## Finding the biaxial strain in the (001) plane that gives Y2Cl3 (C2/m) the wanted volume per atom

Using PBE in SIESTA 5.4.2, we look for the biaxial strain in the (001) plane at which the volume per atom of Y2Cl3 (C2/m) equals 28.03 Å³ to within 0.08 Å³. Keep in mind that calculations are available only at 0, +1.2, +2.4 and +3.6 %, so the answer has to be one of these settings.

At 0 %, the first calculation yields 27.54 Å³. So far the result is too low. Recall that stretching a crystal usually gives it more volume. Following that, we try +2.4 % next and obtain 28.58 Å³. A straight line through the last two runs reaches the target at about +1.1 %. The nearest available setting is +1.2 %, which gives 28.06 Å³. The answer is +1.2 %: the result there, 28.06 Å³, meets the target. In total, three runs were needed.

Below, the runs described above are listed in the order in which they were carried out.

```
strain (%)  volume per atom (Å³)
0                          27.54
2.4                        28.58
1.2                        28.06
```